We look for the strain along [110] under uniaxial stress at which the volume per atom of RbBiO3 (cubic perovskite) equals 15.25 Å³, allowing a tolerance of 0.01 Å³. The answer comes from calculations with PBEsol in VASP 6.6.1. Keep in mind that runs exist only for -2.4, -1.6, -0.8 and 0 %, so the answer must be one of these settings.

We begin at 0 %, where the calculation gives 15.43 Å³. Because stretching a crystal usually gives it more volume, a result that is too high tells us which side to search on. The next run uses −0.8 % and gives 15.37 Å³. From the last two runs, a linear estimate places the target at roughly −2.40 %. The next run is at −2.4 %, the closest available setting, and yields 15.25 Å³. That result is close enough to the target of 15.25 Å³, and no further runs are needed.